Sought: the share of Si replaced by Sn that gives WSi2 (P6_222) a gap between filled and empty levels of 0.461 eV ± 0.009 eV. Method: HISS. Program: the unnamed code. Calculations are available only at 0, 2.78, 5.56 and 16.67 %.

Run 1: 0 %, result 0.490 eV.

Run 1 was placed at a boundary setting and returned a value above the target. All remaining candidates lie on one side of it. The next run, at 2.78 %, returned 0.467 eV. This satisfies the tolerance for the target value 0.461 eV, and the search ends after two runs.